This section follows a search for the share of N replaced by C at which the volume per atom of ZrN (rock salt) equals 12.1 Å³ within 0.1 Å³, using PBE in the unnamed plane-wave code. Runs exist for 0, 25, 50, 75 and 100 % and for no other settings, so the question has to be answered on this grid.

Our first run is at 50 %. It gives 12.6 Å³. Too high, then. To learn which way to go, a second run is made at 75 %, and it gives 12.8 Å³.

Since the last step took us the wrong way, we go to the other side, to 25 %, and obtain 12.4 Å³. The direction is right, but the target has not been reached. The next run, at 0 %, yields 12.1 Å³. The search ends here after four runs. At 0 % the value is 12.1 Å³, which meets the target.